### On finding a specified ionisation energy among films with (010) faces

Calculations with PBE in Quantum ESPRESSO are used to find, among 16 films with (010) faces, one with an ionisation energy of 4.581 eV within 0.100 eV. Each calculation treats a single candidate.

From earlier calculations, the band gap of the candidates is as follows.

```
candidate         crystal structure                   film  band gap (eV)
ScHO2(010)                     Pnma                  8.1 Å           3.83
Y3Sc2InN6(010)                    –  7 Å, Y at the surface           0.79
ZnCd3Te2Se2(010)                 Cm                  6.6 Å           1.49
ZnAs(010)                      Pbca                 11.0 Å           0.76
HfGeN2O(010)                     Cc                 12.5 Å           1.70
PbCO3(010)                     Pnma                  7.9 Å           3.56
Si2GeSn3(010)                  Imm2        4.3 Å, H-capped           0.60
Mg2TeS(010)                      Cm                 10.8 Å           2.29
SnPbTeS(010)                     Cm                  4.4 Å           1.28
ZnGeN2(010)                  Pna2_1                  6.5 Å           1.54
GaInS3(010)                      Cm                  7.7 Å           1.92
ScGaN2(010)                    Pmmn                  4.5 Å           1.81
In4SbAsP2(010)                   Cm                  4.4 Å           1.54
YScN2(010)                     C2/m                  8.3 Å           0.34
Ag2GeS3(010)                 Cmc2_1                  7.0 Å           1.25
MgHf2O5(010)                   Cmcm                 10.3 Å           3.52
```

Earlier results for films with (010) faces show that those with a larger band gap mostly have a higher ionisation energy. This guides the choice of the next candidate.

For ZnGeN2(010), the first candidate, the calculation gives 5.951 eV. The result exceeds the target. The next candidate is therefore Si2GeSn3(010), whose band gap is smaller at 0.60 eV. Its result is 4.503 eV. With this result the search among the crystals is complete, after two runs.